# Search over biaxial strain in the (11-20) plane for a target volume per atom in NbSi2C3 (P3m1)

The question here is at which biaxial strain in the (11-20) plane the volume per atom of NbSi2C3 (P3m1) reaches 11.156 Å³, within 0.040 Å³. We answer it with calculations using r2SCAN in GPAW. Results can be looked up for the settings -3.6, -2.4, -1.2 and 0 %, but not for any intermediate setting.

The search begins with a run at 0 %. The result is 11.664 Å³. The value so far is too high. Since stretching a crystal usually gives it more volume, the next run moves to -1.2 %, which gives 11.459 Å³. The last step went the right way but not far enough, so the next run is at -3.6 %, further on. It gives 11.090 Å³. The target is now bracketed by -3.6 % and -1.2 %. We continue at -2.4 %, between these two, which gives 11.267 Å³. The target of 11.156 Å³ lies between the results for -3.6 % and -2.4 %, two neighbouring settings, and neither comes close enough. The best available is -3.6 % at 11.090 Å³. Interpolating linearly between them puts the target at roughly -3.2 %.